## Tuning the lattice parameter c of Al5GaN6 (P31m) by share of Al replaced by In

The aim is to find the share of Al replaced by In at which the lattice parameter c of Al5GaN6 (P31m) reaches 5.46 Å, within 0.03 Å. This is determined by a series of PET-MAD-S 1.6 calculations in UPET 0.3.1. Within this study, a crystal can be evaluated at 0, 20, 60, 80 and 100 % only.

At 60 %, the initial calculation yields 5.38 Å. The result lies below the target. To establish which way to proceed, the calculation is repeated at 20 %, with the result 5.14 Å.

According to a linear estimate based on the last two runs, the target should be met at about 73 %. At 80 %, the nearest setting that can be used, the result is 5.47 Å. This is within the tolerance around the target, and no further runs are needed. The search required three runs in total.